**Finding the share of Mg replaced by Cd that gives Mg5Al3 (C2) the wanted lattice parameter a**

At which share of Mg replaced by Cd does the lattice parameter a of Mg5Al3 (C2) come to 6.0520 Å, within 0.0030 Å? Calculations with PET-MAD-S 1.6 in UPET 0.3.1 answer this. Only the settings 0, 5, 10 and 20 % can be used for the calculations.

Starting at 5 %, the calculation gives 6.0686 Å.
That is above the target, but one point does not tell which way to go. A run at 20 % gives 6.1067 Å.
The direction was wrong. A run on the other side, at 0 %, gives 6.0537 Å.
The value falls within the tolerance of the target, which completes the search in three runs.